Calculations with PET-OMat-S in UPET are used to find the biaxial strain in the (111) plane at which BeO (zinc blende) has a density of 2.858 g/cm³, to within 0.008 g/cm³. Calculations are available for -1.6, -0.8, 0, +0.8 and +1.6 % only.

Starting at 0 %, a value of 2.940 g/cm³ is obtained. So far the value is too high. +0.8 % is tried next, since stretching a crystal usually lowers its density. It gives 2.900 g/cm³. Linear estimation from the last two results gives about +1.64 %. At +1.6 %, the nearest setting available, 2.862 g/cm³ is obtained. The target of 2.858 g/cm³ is met within the tolerance, and the search is stopped.

Each run described above is listed in the table, in order of execution.

| strain (%) | density (g/cm³) |
|---|---|
| 0 | 2.940 |
| 0.8 | 2.900 |
| 1.6 | 2.862 |